Here the task is to find the strain along [001] under uniaxial stress that brings the minimum direct gap of GeS (Pnma) to 1.00 eV, with a tolerance of 0.01 eV. The runs are done with LDA in FLEUR MaX-R8.1. I should add that the structures themselves were relaxed earlier with r2SCAN+rVV10, not with the method used for these values. Runs are possible at -1.6, -0.8, 0, +0.8 and +1.6 %, and at no other settings.

My first calculation is at 0 %. It gives 1.02 eV.

That is too high, and a single run does not tell me which way to go, so I try +1.6 % next. This gives 1.07 eV.

Drawing a straight line through the last two results, I expect the target near −0.64 %. I take the closest available setting, −0.8 %, and get 1.00 eV.

This is close enough to the target of 1.00 eV, and the search ends after three runs.

I collect every run from the steps above in the following table, in the order in which they were made.

<table>
<tr><th>strain (%)</th><th>minimum direct gap (eV)</th></tr>
<tr><td>0</td><td>1.02</td></tr>
<tr><td>1.6</td><td>1.07</td></tr>
<tr><td>−0.8</td><td>1.00</td></tr>
</table>